## Screening crystals that contain arsenic for a chosen value of the bulk modulus

To find which of 11 crystals that contain arsenic reaches a bulk modulus of 84 GPa within 3 GPa, the candidates are calculated one by one with GFN1-xTB in tblite 0.8.0. The table below lists the volume per atom of each candidate, taken from earlier calculations.

| candidate | structure | volume per atom (Å³) |
|---|---|---|
| Ga4SbAsP2 | Pmm2 | 24.30 |
| AlGa7Sb2As6 | R3 | 22.69 |
| In3AsP2 | P6_3mc | 27.07 |
| Al4Ga3InAs2P6 | Pm | 22.43 |
| Ga2In3As2P3 | Imm2 | 24.76 |
| B4SbAsP2 | Pmm2 | 13.29 |
| Al2InAsP4 | P3m1 | 22.37 |
| Al2AsP | Pmmn | 16.80 |
| AlGa2As2P | C2 | 22.71 |
| Al5GaAs4P2 | Cm | 21.76 |
| B6As2PN3 | P31m | 9.49 |

For crystals that contain arsenic, earlier results indicate that a larger volume per atom usually comes with a lower bulk modulus. The search uses this as a guide.

First, AlGa7Sb2As6 is calculated, giving a bulk modulus of 56 GPa. With the value too low, Al5GaAs4P2 follows, having a smaller volume per atom of 21.76 Å³. It gives 67 GPa. The result is too low, so the next candidate should have a smaller volume per atom: Al2AsP, at 16.80 Å³, which gives 88 GPa. After three runs, the search ends without a match. Going by the results so far and the rule that guided the search, the wanted crystal should have a volume per atom between 16.80 Å³ and 21.76 Å³, yet none of the untried candidates falls in that range. The closest result was that of Al2AsP, with 88 GPa.